### Candidates among crystals of space group P-3m1 that contain chlorine for a set minimum direct gap

The target is a minimum direct gap of 4.95 eV with a tolerance of 0.10 eV, among 10 crystals of space group P-3m1 that contain chlorine. Calculations use PBEsol in Quantum ESPRESSO 7.5, one candidate at a time. Each candidate's mean nearest-neighbour distance is already available from earlier calculations, as shown here.

\begin{tabular}{lr}
\hline
candidate & mean nearest-neighbour distance (Å) \\
\hline
KTlCl2 & 3.13 \\
Li6NCl3 & 2.25 \\
Cs3BrCl2 & 3.53 \\
RbAgCl2 & 2.88 \\
Cs2ScAgCl6 & 2.73 \\
Cs2ScAuCl6 & 2.74 \\
CsRbCl2 & 3.33 \\
K2NaCl3 & 2.98 \\
Li2CuCl3 & 2.51 \\
Cs2ScCuCl6 & 2.70 \\
\hline
\end{tabular}

Earlier calculations on crystals of space group P-3m1 that contain chlorine show mean nearest-neighbour distances and minimum direct gaps rising mostly together: a larger mean nearest-neighbour distance tends to come with a larger minimum direct gap. The search relies on this.

The first calculation, for Li2CuCl3, gives a minimum direct gap of 2.49 eV. To raise the value, the next choice has a larger mean nearest-neighbour distance: CsRbCl2, with 3.33 Å, giving 4.90 eV. The result meets the target, so this crystal ends the search.